At which pressure does ZnS (zinc blende) reach a band gap of 2.544 eV, within 0.020 eV? This is determined by calculations with PBEsol in GPAW. Runs exist for 0, 2.5, 5, 7.5 and 10 GPa only. Other settings are not covered.

Run 1: 0 GPa, result 2.087 eV. The search started at an end of the setting range. That run gave a value below the target, so the remaining candidates all lie on one side of it. 5 GPa is next and gives 2.330 eV. From the last two points, a straight line predicts the target at about 9.4 GPa. Running at 10 GPa, the nearest available value, gives 2.534 eV. The result matches 2.544 eV within the tolerance. The search ends after three runs.